Sifting through crystals that contain carbon for a given band gap

Which of 11 crystals that contain carbon has a band gap of 1.968 eV, within 0.080 eV? Calculations with SCAN+rVV10 in VASP 6.6.1, one candidate at a time, can find out. The atoms sit where a prior relaxation with r2SCAN placed them. The table below lists the mean atomic mass of each candidate, known beforehand.

| candidate | structure | mean atomic mass (u) |
|---|---|---|
| CuSeCN | P6_3mc | 42 |
| CuCNO | P6_3mc | 26 |
| CuTeCN | P6_3mc | 54 |
| TaAlMoC | P-6m2 | 79 |
| ScGa3C3 | P6_3/mmc | 41 |
| ScTl3C3 | P6_3/mmc | 99 |
| CuCSN | P6_3mc | 30 |
| TiTaAlC | P-6m2 | 67 |
| HfTaAlC | P-6m2 | 100 |
| ZrTaAlC | P-6m2 | 78 |
| ScAl3C3 | P6_3/mmc | 23 |

Among crystals that contain carbon, a higher mean atomic mass has mostly gone together with a smaller band gap in earlier results, and that pattern guides the search.

A calculation for CuTeCN opens the search and yields 1.503 eV. To bring the value up, a crystal with a lower mean atomic mass is chosen: CuSeCN, at 42 u. It gives 2.015 eV. This is the crystal the search was looking for, found after two runs.